# Screening crystals of three elements for a target band gap

Out of 10 crystals of three elements, I want one whose band gap comes to 2.46 eV within 0.09 eV. The calculations use LDA in Quantum ESPRESSO, and I do them for one candidate at a time. Known values of the mean atomic mass for all candidates:

```
candidate          mean atomic mass (u)
Hf2GeN4 (P2_1/m)                  69.38
Al2CdS4 (spinel)                  42.09
Al2InN3 (P3m1)                    35.13
Hg2SeS (R-3m)                    128.05
LaOs2Si2 (I4/mmm)                115.11
ZrMo2N3 (P6_322)                  54.19
NaSnP (P6_3mc)                    57.56
HfTaC2 (R-3m)                     95.87
Ga2CdS4 (I-4)                     54.30
LaAuSb2 (P4/nmm)                 144.85
```

Earlier results for crystals of three elements show that those with a higher mean atomic mass mostly have a smaller band gap. This relation guides the choice among the candidates.

Starting with Ga2CdS4, I obtain a band gap of 2.14 eV. That is too low, so the next candidate should have a lower mean atomic mass. I chose Al2CdS4, whose mean atomic mass is 42.09 u. It gives 2.42 eV. That matches the target of 2.46 eV, and the search ends after two runs.